Which of 8 zinc-doped crystals that contain sulfur has a maximum gap near the Fermi level of 0.6 eV, within 0.1 eV? To answer this, we calculate the maximum gap near the Fermi level of one candidate after another with PBE in VASP 6.6.1.

We begin from the values of change in volume per atom found in earlier calculations, which are given for each candidate in the table.

| candidate | crystal structure | defect | change in volume (%) |
|---|---|---|---|
| KZrCuS3 | Cmcm | Zn-doped, cell of 36 atoms | 0.774 |
| Cu2S3O12 | R-3 | Zn-doped, cell of 34 atoms | -1.083 |
| AlInS3 | R32 | Zn-doped, cell of 30 atoms | -1.436 |
| Sc2CdS4 | I-4 | Zn-doped, cell of 35 atoms | -1.089 |
| ScAl2GaS6 | R3 | Zn-doped, cell of 30 atoms | 0.588 |
| AlInCu2S4 | I-4 | Zn-doped, cell of 32 atoms | 1.899 |
| ScAlGaInS6 | R3 | Zn-doped, cell of 40 atoms | 0.126 |
| CaLu2S4 | spinel | Zn-doped, cell of 28 atoms | -3.104 |

Since earlier results for zinc-doped crystals that contain sulfur show that a larger change in volume per atom mostly accompanies a smaller maximum gap near the Fermi level, we let the change in volume per atom guide the choice. The first candidate is Zn-doped ScAlGaInS6. Its maximum gap near the Fermi level comes out as 1.3 eV. The result exceeds the target. We therefore turn to Zn-doped KZrCuS3, whose change in volume per atom is larger at 0.774 %, and obtain 0.8 eV. The value lies above the target, which points to a crystal with a larger change in volume per atom. For Zn-doped AlInCu2S4, with 1.899 %, the result is 0.6 eV. This crystal is therefore the one sought, and the search ends here.